For HfSnO4 (Cmmm), the biaxial strain in the (001) plane is sought at which the mean nearest-neighbour distance equals 2.0643 Å to within 0.0005 Å. The mean nearest-neighbour distance is calculated with LDA using the unnamed code. The accessible settings are limited to 0, +1, +2 and +3 %, and the answer is therefore confined to these values.

The initial run at 0 % returned 2.0562 Å. It is known that stretching a crystal usually moves its atoms apart. As the present value is too low, the search moved to +1 %, which gave 2.0629 Å. Since the last step did not go far enough, +2 % was tried next. The result was 2.0644 Å. This result falls within the accepted tolerance around the target of 2.0643 Å. No further setting was tested. Interpolation between the runs places exactly 2.0643 Å near +1.93 %.